Sought: the strain along [100] under uniaxial stress at which Sc2ZrPbO6 (Pmn2_1) has a minimum direct gap of 3.093 eV, within 0.008 eV. Calculated with PBE in CP2K. Runs are possible only at the following settings: 0, +1.5, +3 and +4.5 %.

The first run, at 0 %, gives 2.997 eV. Run one, at the limit of the range, gave too low a value, which leaves the settings on one side. Of these, +1.5 % is next and yields 3.047 eV. Taking the last two runs as a straight line, the target falls at about +2.9 %. The closest setting available, +3 %, yields 3.097 eV. That is close enough to the target, so the search stops here.